For ZrTi4Nb3N8 (R3m), the pressure was sought at which the density equalled 7.40 g/cm³ to within 0.02 g/cm³. All runs used PET-OMAD-S in UPET. Runs were possible only at 0, 5, 10 and 20 GPa.

A first calculation at 0 GPa returned 6.95 g/cm³. The last result was too low. The next setting, 10 GPa, was chosen on the side indicated by the fact that pressure raises the density. It gave 7.19 g/cm³.

By linear estimate from the two latest runs, the target lay near 18.7 GPa. The next run used 20 GPa and gave 7.41 g/cm³. The tolerance was met, and the search ended here.